This search finds the share of Hf replaced by Zr that gives HfO2 (P4_2/nmc) a lattice parameter a of 3.582 Å, within 0.001 Å. Each run is a PBEsol calculation in Quantum ESPRESSO. No setting other than 0, 25, 50, 75 and 100 % can be run.

The first run, at 50 %, gives 3.575 Å. The value lies below the target. With one point the direction is unknown, so a second run follows at 75 %, giving 3.580 Å. The step helped but did not reach the target. A run further on, at 100 %, yields 3.585 Å. Between 75 % and 100 % the result crosses 3.582 Å, yet neither setting falls within tolerance. The nearer of the two is 75 %, giving 3.580 Å. Interpolating linearly between them gives about 85 % for the target.